The density of crystals that contain titanium and the choice of a candidate

The search is for a crystal among 11 crystals that contain titanium whose density is 1.677 g/cm³, within 0.300 g/cm³. Candidates are calculated one at a time with LDA in SIESTA 5.4.2.

For all candidates, the mean atomic mass is known beforehand. It is listed below.

```
candidate  structure  mean atomic mass (u)
ZrHfTi2O8       C222                 41.12
TiAlCu2         P4mm                 50.49
TiMoN           P3m1                 52.61
TiWN             R3m                 81.90
TiPt            R-3m                121.47
TiO2           Fd-3m                 26.62
Ti2NbGe6        C222                 69.38
Ti2N2O        Cmc2_1                 27.95
TiCoSi          Pnma                 44.96
Sr2HfTiO6      Fm-3m                 49.76
TiAl2           Immm                 33.94
```

Previous results for crystals that contain titanium show mean atomic mass and density rising mostly together, those with a higher mean atomic mass having a higher density. This guides the selection.

First, TiCoSi is calculated. Its density comes out as 6.037 g/cm³. Since the value is too high, TiO2 is chosen next for its lower mean atomic mass of 26.62 u. It yields 1.861 g/cm³. The result agrees with 1.677 g/cm³ within the tolerance, which identifies this crystal as the one sought.